The task is to find the share of Ti replaced by Hf at which the density of La2Ti2O7 (Fd-3m) reaches 7.35 g/cm³, within 0.10 g/cm³. Calculations with PW91 in SIESTA answer it. Settings are fixed in advance. They are 0, 25, 50, 75 and 100 %, and runs are possible at these only.

A first calculation at 100 % gives 7.80 g/cm³. No setting lies past the one used first. That first value was too high. The search can therefore move in one direction only. It moves to 50 %, which gives 6.74 g/cm³.

The last two runs define a straight line. It meets the target near 79 %. The run is made at 75 %, the nearest setting, and gives 7.28 g/cm³. The target is met. The search ends here, after three runs.